Which pressure brings the band gap of NaMgHBr2 (Pmmm) to a set value?

At which pressure does the band gap of NaMgHBr2 (Pmmm) reach 3.600 eV, within 0.007 eV? You answer this with PBEsol calculations in VASP. For this task, you pick your runs from 0, 0.5, 1, 1.5 and 2 GPa and from nothing else.

Run one uses 2 GPa and returns 3.634 eV.

The first value is too high, and the setting behind it already lies at the edge of the range. The remaining candidates all lie on one side, and 1.5 GPa comes next. It yields 3.602 eV.

This lies within the tolerance, so the search stops.